Finding the pressure that gives BeCdSi2P4 (I-4) a chosen mean nearest-neighbour distance

This search looks for the pressure at which the mean nearest-neighbour distance of BeCdSi2P4 (I-4) equals 2.177 Å, to within 0.006 Å. All runs are done with PBE in Quantum ESPRESSO. The available settings are 0, 4, 8, 12 and 16 GPa, and no others can be run.

Starting at 0 GPa, the calculation gives 2.275 Å.
So far the result is too high. It is known that pressure usually brings the atoms closer together. This points to 4 GPa as the next setting, which gives 2.236 Å.
The change was in the right direction but too small. Continuing to 12 GPa gives 2.176 Å.
This is within the tolerance, and the search ends after three runs.